The candidates are 11 crystals that contain zinc. The goal is a longitudinal speed of sound of 4.93 km/s, within 0.04 km/s. Each candidate is calculated separately with r2SCAN in GPAW. For all candidates, the mean atomic mass is known in advance. It is listed in the following table.

| candidate | mean atomic mass (u) |
|---|---|
| HgZnTe2 (P3m1) | 130.29 |
| Zn3HgSe2S2 (P3m1) | 77.35 |
| ZnCd3Te3S (Amm2) | 102.18 |
| ZnCdTe2 (P3m1) | 108.25 |
| ZnCdTe2 (P-4m2) | 108.25 |
| ZnSe (zinc blende) | 72.18 |
| ZnCd3Te4 (P-43m) | 114.13 |
| ZnHgSe2 (P3m1) | 105.98 |
| ZnAlCdAgS4 (I-4) | 55.11 |
| ZnCdHgSe3 (P3m1) | 102.55 |
| ZnHgSeS (P3m1) | 94.25 |

Earlier results cover crystals that contain zinc. They show that a higher mean atomic mass mostly comes with a lower longitudinal speed of sound. The workflow uses this to pick candidates. Candidate one is ZnCdHgSe3. It yields 3.49 km/s. The value is too low. ZnAlCdAgS4 is calculated next, because its mean atomic mass of 55.11 u is lower. The result is 4.90 km/s. This crystal is the one that was looked for. The search ends here.